### Finding the biaxial strain in the (001) plane that sets the minimum direct gap of ScAl2InO6 (P2_1/c)

The target is a minimum direct gap of 1.73 eV for ScAl2InO6 (P2_1/c), with a tolerance of 0.01 eV. The biaxial strain in the (001) plane is varied, and each setting is calculated with LDA in VASP. The crystal structures were relaxed beforehand with another method, PBE. Only the values -1, -0.5, 0, +0.5 and +1 % can be sampled in the calculations.

The starting point is 0 %. It gives 1.85 eV.

Too high so far. To find the direction, a second run is made at −0.5 %, giving 1.91 eV.

The last two runs, joined by a straight line, point to about +1.00 %. At +1 %, the nearest available setting, the result is 1.73 eV.

The result is within the tolerance, so the search stops. In total we made three runs.

Below is the full list of runs, in the order in which they were made.

| strain (%) | minimum direct gap (eV) |
|---|---|
| 0 | 1.85 |
| −0.5 | 1.91 |
| 1 | 1.73 |